# Matching a wanted shear modulus across crystals of space group P1 that contain phosphorus

The search covers 12 crystals of space group P1 that contain phosphorus and looks for a shear modulus of 22.3 GPa, allowing 2.0 GPa. Candidates are calculated singly with SevenNet-l3i5, using SevenNet 0.13.0. As a starting point, the workflow draws on earlier calculations of the mean nearest-neighbour distance, listed here for every candidate.

```
candidate        mean nearest-neighbour distance (Å)
Al3Ga3PN5                                     1.9554
AlGaIn4As4P2                                  2.4884
RbKIn2B2P4H2O18                               1.5770
Ni4SbAsP2S4                                   2.2623
Ba2AsPBr2                                     2.8301
Al2GaInSbP3                                   2.4399
Cd4SiGe3As4P4                                 2.4221
GaInP2N4O2                                    1.6826
Cd4Si3GeAs4P4                                 2.3884
Ga4Sb2AsP                                     2.4815
Al2Ga4PN5                                     1.9612
Cd2Ge2Bi2AsP                                  2.5586
```

In earlier results for crystals of space group P1 that contain phosphorus, crystals whose mean nearest-neighbour distance is larger mostly have a shear modulus that is lower, which serves as a guide for the selection. The first candidate is Cd2Ge2Bi2AsP, whose shear modulus comes out as 8.2 GPa. The result falls short of the target, so the search moves to Ni4SbAsP2S4, whose mean nearest-neighbour distance of 2.2623 Å is smaller. It gives 37.2 GPa. Following a straight line through the previous two results, the target should lie at a mean nearest-neighbour distance near 2.4145 Å. Of the crystals not yet calculated, Cd4SiGe3As4P4 (2.4221 Å) is closest, giving 21.8 GPa. This crystal is therefore the one the search was looking for, and the search ends after three runs.